# A search over the strain along [100] under uniaxial stress for a chosen mean nearest-neighbour distance of AgW2 (Fmmm)

For AgW2 (Fmmm), the goal is a mean nearest-neighbour distance of 2.731 Å within 0.001 Å, and PBE calculations in SIESTA are used to find the strain along [100] under uniaxial stress that achieves it. Only the settings -1.5, -0.75, 0, +0.75 and +1.5 % were available for the calculations, and any answer must be drawn from them.

At 0 %, the initial run gives 2.728 Å. The value so far was too low. Because stretching a crystal usually moves its atoms apart, the next run used +1.5 %, which gave 2.734 Å. Drawing a straight line through the last two results places the target near +0.75 %. The run at +0.75 %, the nearest possible setting, gives 2.731 Å. That is close enough to the target of 2.731 Å, and the search is complete after three runs.

The table below lists every run described above, in the order in which it was made.

```
strain (%)  mean nearest-neighbour distance (Å)
0                                         2.728
1.5                                       2.734
0.75                                      2.731
```